# Which of the films with (111) faces has the wanted surface energy

There are 12 films with (111) faces to choose from. We look for one with a surface energy of 1.7 J/m², within 0.1 J/m², calculating one candidate at a time with PBEsol in VASP. For each candidate, the mean nearest-neighbour distance is already known from previous calculations. The table below shows these values.

| candidate | crystal structure | film | mean nearest-neighbour distance (Å) |
|---|---|---|---|
| Ni3Sn(111) | Cu3Au type | 8.5 Å | 2.5225 |
| LaB6(111) | Pm-3m | 11.9 Å | 1.8316 |
| LiAl3(111) | Cu3Au type | 6.9 Å | 2.8063 |
| Cs2TeI6(111) | Fm-3m | 6.7 Å | 3.1452 |
| CdPt3(111) | Cu3Au type | 4.6 Å | 2.7388 |
| Na2O(111) | antifluorite | 16.0 Å | 2.3949 |
| HgPt3(111) | Cu3Au type | 11.6 Å | 2.7906 |
| Co(111) | fcc | 4.0 Å | 2.3585 |
| Al2Pt(111) | antifluorite | 10.2 Å | 2.5164 |
| Cd3Au(111) | Cu3Au type | 7.4 Å | 2.9714 |
| LiGa3(111) | Cu3Au type | 4.6 Å | 2.7677 |
| ZnAu3(111) | Cu3Au type | 4.6 Å | 2.7933 |

Among films with (111) faces, a larger mean nearest-neighbour distance has in earlier results mostly gone together with a lower surface energy. The search draws on this tendency. A first calculation for LiAl3(111) gives a surface energy of 0.9 J/m². The next candidate, Na2O(111), has a smaller mean nearest-neighbour distance of 2.3949 Å, since the last result was too low. It gives 0.4 J/m². For Na2O(111), the value moved the wrong way. So the mean nearest-neighbour distance does not decide the matter alone. The search proceeds. The next candidate, LaB6(111), has a smaller mean nearest-neighbour distance of 1.8316 Å, since the last result was too low. It gives 1.8 J/m². The tolerance is satisfied. The search ends with this crystal.